**Picking one of the crystals of space group I-42m by its mean nearest-neighbour distance**

Which of 11 crystals of space group I-42m has a mean nearest-neighbour distance of 2.03 Å, within 0.02 Å? We calculate the mean nearest-neighbour distance with PBEsol in ABINIT, one candidate at a time.

The table below lists the mean atomic mass of each candidate, which is already known.

\begin{tabular}{lr}
\hline
candidate & mean atomic mass (u) \\
\hline
Ga4AsPN2 & 52 \\
In4SbAs3 & 101 \\
SrCaTi2O6 & 32 \\
Ga4SbAs3 & 78 \\
KScTi2O6 & 28 \\
Al4SbAs3 & 57 \\
Cu2AgPSe4 & 73 \\
Ga3SbP4 & 57 \\
ZnAg2SnS4 & 66 \\
AlGa2InAs4 & 73 \\
KLaTi2O6 & 37 \\
\hline
\end{tabular}

For crystals of space group I-42m, earlier results point to a simple trend: the mean atomic mass and the mean nearest-neighbour distance tend to rise together, so a higher mean atomic mass mostly means a larger mean nearest-neighbour distance. That trend guides our choice.

The search opens with In4SbAs3, whose calculated mean nearest-neighbour distance is 2.66 Å.

The result is above the target. We therefore move to a lower mean atomic mass and try KLaTi2O6 (37 u), which gives 2.08 Å.

A straight line through the last two results puts the target at a mean atomic mass of about 31 u. Of the candidates left, SrCaTi2O6 comes nearest (32 u), and it gives 2.06 Å.

That is too high, so next we take a crystal with a lower mean atomic mass: KScTi2O6, whose mean atomic mass is 28 u. It gives 2.04 Å.

This is the crystal that meets the target, found after four runs.